**Ionisation energy across films with (11-20) faces that contain arsenic: finding a crystal with a set value**

Suppose an ionisation energy of 4.8 eV is required, within 0.1 eV. Which of 8 films with (11-20) faces that contain arsenic provides it? We calculate candidates one at a time, using SIESTA 5.4.2 with PBE+D3(BJ). The crystal structures used here had previously been relaxed with PBEsol.

Here are the candidates together with their band gap, taken from earlier calculations.

```
candidate            crystal structure                    film  band gap (eV)
Al4Ga2Sb3As3(11-20)                  –  9 Å, As at the surface          0.852
Al5Sb4As(11-20)                    R3m                   4.3 Å          1.535
Al2GaIn2As5(11-20)                 R3m                   8.3 Å          1.193
Cd2AsBr(11-20)                    P3m1                   6.7 Å          1.252
In2AsP(11-20)                      R3m                   4.2 Å          1.738
GaAlAs2(11-20)                    P3m1                   8.0 Å          1.509
Al2Ga3Sb2As3(11-20)                R3m                   4.1 Å          1.585
Ga2AsP(11-20)                     P3m1                   3.9 Å          1.926
```

Here we rely on earlier results for films with (11-20) faces that contain arsenic, in which a larger band gap mostly goes together with a higher ionisation energy.

To start, we take Al2Ga3Sb2As3(11-20), which gives 5.1 eV. Too high, then. Next is Al2GaIn2As5(11-20), whose band gap of 1.193 eV is smaller, and it yields 5.1 eV. To bring the result down, the search picks a crystal with a smaller band gap: Al4Ga2Sb3As3(11-20) (0.852 eV). It gives 4.8 eV. With this crystal the search ends after three runs.